The question is which of 10 crystals that contain lanthanum has a formation energy of -3.2235 eV/atom, within 0.1000 eV/atom. The formation energy was calculated for one candidate at a time, with PBE in CP2K 2026.2. From earlier calculations, the mean nearest-neighbour distance is already available for all candidates:

```
candidate	structure	mean nearest-neighbour distance (Å)
LaAlO3	Imma	2.035
KLaMgWO6	F-43m	2.113
La2Nb2O9	C2/m	2.022
LaNbInC	P6_3mc	2.537
La2YGaO6	R-3	2.129
LaScPb	I4/mmm	3.224
LaFe3Si2	P6/mmm	2.519
LaYPt4Si4	P4mm	2.604
La2PdO4	Cmce	2.254
La2PdPtBi2	R3m	3.015
```

For crystals that contain lanthanum, previous results indicate that the mean nearest-neighbour distance and the formation energy tend to rise together: where the mean nearest-neighbour distance is larger, the formation energy is mostly higher as well. This informs the order of candidates.

Starting with La2PdPtBi2, the result is -0.9810 eV/atom. That is too high, so the next candidate should have a smaller mean nearest-neighbour distance: La2YGaO6, at 2.129 Å. It gave -2.9764 eV/atom. The value is too high. Moving to a smaller mean nearest-neighbour distance, the next candidate was LaAlO3, with 2.035 Å, and it gave -3.2437 eV/atom. This crystal is accordingly the one that was being looked for, and no further candidates need to be examined.